**Screening crystals of space group R3m for a given volume per atom**

The aim here is to find, among 12 crystals of space group R3m, one with a volume per atom of 17.52 Å³ to within 0.60 Å³. Each candidate is calculated in turn using MACE-MPA-0 in MACE. The mean atomic mass is already known for each candidate and is listed below.

| candidate | mean atomic mass (u) |
|---|---|
| ErTlTeSe | 144.6 |
| Al3In2As5 | 68.5 |
| Mg3GaAu3Sb | 106.9 |
| Cu3AgPt | 98.7 |
| Al2Ga3As4N | 57.7 |
| CdSnPb2Se4 | 120.2 |
| B7Sb3P4 | 40.3 |
| Zn4HgSeS4 | 66.9 |
| CdCu3SiSnO8 | 41.3 |
| Al2Ga3As5 | 63.8 |
| Al4Ga3P7 | 38.1 |
| CaCO3 | 20.0 |

Among crystals of space group R3m, earlier results indicate that the mean atomic mass and the volume per atom tend to rise together. This is used to guide the choice. Our first calculation, for Cu3AgPt, yields 14.11 Å³. Since the result is below the target, the next candidate should have a higher mean atomic mass. We pick CdSnPb2Se4 (120.2 u), which gives 27.81 Å³. A linear estimate from the last two results points to a mean atomic mass near 104.1 u. The nearest remaining candidate is Mg3GaAu3Sb, at 106.9 u, which yields 20.89 Å³. The search ended without a match. Going by the results so far and the rule that guided the search, the wanted crystal should have a mean atomic mass between 98.7 u and 106.9 u, but none of the untried candidates falls in that range. The closest result was that of Mg3GaAu3Sb, at 20.89 Å³.